Mean nearest-neighbour distance of Lu2GaInSe6 (P-6m2) as a function of pressure

At which pressure does Lu2GaInSe6 (P-6m2) attain a mean nearest-neighbour distance of 2.56 Å, to within 0.01 Å? This was determined from PET-OMAD-S+D3(BJ) calculations performed with UPET. Calculations are available only at the following settings: 0, 1.5, 3 and 6 GPa.

The first setting, 0 GPa, gives a value of 2.60 Å. Because pressure usually brings the atoms closer together, a value that is too high indicates on which side the target lies. The next run was therefore made at 1.5 GPa and yielded 2.58 Å. A linear estimate from the last two results places the target near 3.0 GPa. At the closest available setting, 3 GPa, we obtain 2.56 Å. This lies within the tolerance of the target value, and the search therefore stops here.